## Screening crystals that contain calcium by formation energy

We search 13 crystals that contain calcium for a formation energy of −3.13 eV/atom within 0.10 eV/atom, calculating each candidate separately with SevenNet-0 in SevenNet 0.13.0. From earlier calculations, the mean nearest-neighbour distance of every candidate is known:

\begin{tabular}{lr}
\hline
candidate & mean nearest-neighbour distance (Å) \\
\hline
CaMgRh4O8 (F-43m) & 2.0877 \\
CaHf2PbO6 (P4/mmm) & 2.2223 \\
CaLi4CdSn2 (R-3m) & 2.8394 \\
K2CaH4 (I4/mmm) & 2.3576 \\
CaRh2O4 (spinel) & 2.1071 \\
CaPd2As2 (I4/mmm) & 2.6836 \\
BaCaScNbO6 (R3) & 2.1399 \\
SrCaTi2O6 (I4mm) & 2.0270 \\
CaOsSO2 (P4/mmm) & 2.2109 \\
CaInAsSe (R3m) & 2.7402 \\
CaTi2PbO6 (P4/mmm) & 2.1113 \\
Ca3Ag3As2P (P-62m) & 2.8200 \\
Ca2NbBiO6 (Amm2) & 2.0253 \\
\hline
\end{tabular}

For crystals that contain calcium, earlier results link a larger mean nearest-neighbour distance to a higher formation energy in most cases, and the choice of the next candidate follows this trend.

The first candidate is CaLi4CdSn2, with a formation energy of −0.42 eV/atom. Too high, so we choose SrCaTi2O6, whose mean nearest-neighbour distance is smaller at 2.0270 Å. Its result is −3.16 eV/atom. That matches the target of −3.13 eV/atom within the tolerance, and the search ends after two runs.